I tried to determine the share of N replaced by C at which ScAlGa2N4 (P-42m) reaches a lattice parameter c of 4.5544 Å, allowing a deviation of 0.0020 Å. All runs were done with PET-OMat-S+D3(BJ) in UPET 0.3.1. The settings available to me were 0, 6.25, 12.5 and 25 %, and no others.

For a starting point I chose 25 %. This gave 4.5711 Å. I began with the extreme setting, but the value it gave was too high. All remaining settings lay on one side of it. With 6.25 % I obtained 4.5473 Å. From a linear estimate based on the last two runs, the target should be at about 11.8 %. I ran the closest available setting, 12.5 %, and got 4.5549 Å. Because this result is within the tolerance of the target, I did not need any further runs.

All of the runs from this section are summarised below in the order they were made.

| share replaced (%) | c (Å) |
|---|---|
| 25 | 4.5711 |
| 6.25 | 4.5473 |
| 12.5 | 4.5549 |